The task is to find, among 9 crystals of space group Cm, a crystal with a lattice parameter b of 4.6237 Å, give or take 0.0400 Å. We compute the candidates one by one with BLYP+D3 in SIESTA. The mean atomic mass of each candidate is already known:

| candidate | mean atomic mass (u) |
|---|---|
| ZnCd2Te3 | 112.2 |
| Al2GaSb2P | 66.4 |
| Al2GaAs2P | 50.8 |
| AlIn3N4 | 53.4 |
| AlIn3As4 | 83.9 |
| Ga4Sb3As | 89.9 |
| AlIn3Sb4 | 107.3 |
| AlIn3P4 | 61.9 |
| Al2GaPN2 | 30.4 |

Earlier results for crystals of space group Cm show that a higher mean atomic mass mostly goes with a larger lattice parameter b. This guides the choice. We calculate Ga4Sb3As first and get 4.3436 Å. This is too low, so we pick a crystal with a higher mean atomic mass: AlIn3Sb4, at 107.3 u. It gives 4.6294 Å. That is the crystal we were after. The search ends.